Out of 13 crystals that contain germanium, we want one whose minimum direct gap comes to 3.22 eV, with a tolerance of 0.20 eV. The minimum direct gap is computed with LAK in VASP 6.6.1, one candidate after another. The geometries come from an earlier relaxation with PBEsol. We already know the mean atomic mass of all candidates. Here it is:

| candidate | mean atomic mass (u) |
|---|---|
| Y2HfGeO7 (Cm) | 49.2 |
| Si5Ge5SnC (Cm) | 52.9 |
| TiGeO4 (P-6m2) | 30.7 |
| SiGe4Sn3 (P-43m) | 84.3 |
| Si3Ge (P3m1) | 39.2 |
| Ca2GeO4 (P-3m1) | 31.0 |
| ZrTiGe2O6 (P4mm) | 38.0 |
| MgGeN2 (P3m1) | 31.2 |
| SrGe2PbO6 (P4/mmm) | 53.6 |
| ZrSi5Ge5C (Cm) | 50.6 |
| Rb2GeSe3 (C2/m) | 80.1 |
| SiGe (wurtzite) | 50.4 |
| SiGeO4 (C222_1) | 27.5 |

Among crystals that contain germanium, a higher mean atomic mass mostly goes with a smaller minimum direct gap, according to earlier results. That helps us decide which candidate to try.

Our first candidate, ZrSi5Ge5C, gives a minimum direct gap of 0.55 eV. To bring the result up, we choose SiGeO4, whose mean atomic mass of 27.5 u is lower. Its result is 5.08 eV. A linear estimate from the last two results points to a mean atomic mass of roughly 37.0 u. The closest candidate left is ZrTiGe2O6, at 38.0 u, which gives 3.15 eV. Its value is close enough to 3.22 eV, which makes it the crystal we wanted. The search took three runs.